### Selecting a crystal from crystals of three elements by its minimum direct gap

To find the crystal among 10 crystals of three elements whose minimum direct gap is 2.71 eV, within 0.10 eV, the candidates were calculated one by one with SIESTA 5.4.2 at the WC level. From earlier calculations, the formation energy is available for every candidate, as shown in the following table.

| candidate | formation energy (eV/atom) |
|---|---|
| Hf3Ge3N8 (Pm) | -0.95 |
| K3I2Br (P-3m1) | -1.83 |
| RbO3F (R3m) | -0.49 |
| SiPb2O4 (I4/mmm) | -1.78 |
| AlCuTe2 (Pmn2_1) | -0.17 |
| K4ZnAs2 (C222_1) | -0.47 |
| BaLi2O2 (I4_1/amd) | -2.09 |
| LiBeAs (P4/nmm) | -0.49 |
| Li2P2C (I4/mmm) | 0.08 |
| YNbO4 (P2/c) | -3.32 |

For crystals of three elements, earlier results indicate that a higher formation energy usually goes together with a smaller minimum direct gap. This helped in deciding which candidate to try.

The first candidate is LiBeAs, whose minimum direct gap comes out as 1.43 eV. As this is too low, a crystal with a lower formation energy was needed, so SiPb2O4 (formation energy of -1.78 eV/atom) came next and gave 2.14 eV. Because the last result is too low, BaLi2O2 was taken next, as its formation energy of -2.09 eV/atom is lower, and the calculation gives 2.65 eV. This is close enough to the target of 2.71 eV, so this crystal is the one that was sought, found after three runs.